We want to know at which strain along [0001] under uniaxial stress the uniaxial stress of Li4Mg2SnPb (R-3m) reaches −2.4 GPa, within 0.2 GPa. We answer this with MACE-MPA-0 calculations in MACE 0.3.16. Runs are available at -3, -1.5, +1.5 and +3 % and at no other settings.

The search opens with a run at +3 %, which gives 1.9 GPa.

The value obtained so far is too high. Since more stretching needs more tensile stress, the next run uses −1.5 %, which gives −1.2 GPa.

The linear estimate from the last two runs is about −3.2 %. The nearest setting we can use is −3 %, and it gives −2.5 GPa.

The result is close enough to the target of −2.4 GPa, and no further runs are needed.

For reference, the runs are listed below in the order in which they were made.

```
strain (%)  uniaxial stress (GPa)
3                             1.9
−1.5                         −1.2
−3                           −2.5
```